Locating a required band gap among crystals that contain tantalum

Target: a band gap of 1.46 eV ± 0.06 eV. Candidates: 8 crystals that contain tantalum. Method: optB86b-vdW, VASP, one candidate per run. The crystal structures had been relaxed beforehand with r2SCAN. The candidates with their known mean atomic mass are as follows.

```
candidate           mean atomic mass (u)
TaO2 (rutile)                         71
TaWN2 (P3m1)                          98
TaNb2AsO10 (Pm)                       43
TaNb2VO10 (Pm)                        41
BaSrTa2O6 (P4/mmm)                    68
TaNb2PO10 (Pm)                        40
TaNb2SbO10 (Pm)                       46
TaSiC2 (P3m1)                         58
```

Earlier results for crystals that contain tantalum show that those with a higher mean atomic mass mostly have a smaller band gap. This guides the choice of candidates.

Candidate 1: TaO2. Result: 0.00 eV. Too low. Moving to a lower mean atomic mass, the search takes TaNb2PO10, whose mean atomic mass is 40 u, and obtains 1.44 eV. The result matches the target of 1.46 eV, so this crystal is the one looked for, found after two runs.